For SiC (zinc blende), the ionisation energy is to be brought to 5.085 eV, within 0.005 eV, by varying the thickness of a hydrogen-capped film with (110) faces. Calculations with PBE in the unnamed plane-wave code supply the values. Results can be obtained at 4.6, 7.7, 10.8 and 13.9 Å, but not at intermediate settings.

Starting at 4.6 Å, the calculation returns 5.246 eV.

A value too high at the extreme setting leaves settings on one side only. Of these, 10.8 Å comes next. Its result is 5.082 eV.

The target was 5.085 eV. This result is within the tolerance, so no further run is needed.